At which biaxial strain in the (0001) plane does the electronic permittivity of SiC2 (P3m1) reach 7.01, within 0.01? We answer this with calculations using PBE in Quantum ESPRESSO 7.5. For this question, the set of allowed settings is fixed: -3.6, -2.4, -1.2 and 0 %.

Starting at 0 %, the calculation gives 7.06.
The result of the first run, made at the edge of the range of settings, was above the target. This leaves settings on one side only. Of these, -1.2 % is run next, with the result 7.01.
This result is within the tolerance, and the search ends after two runs.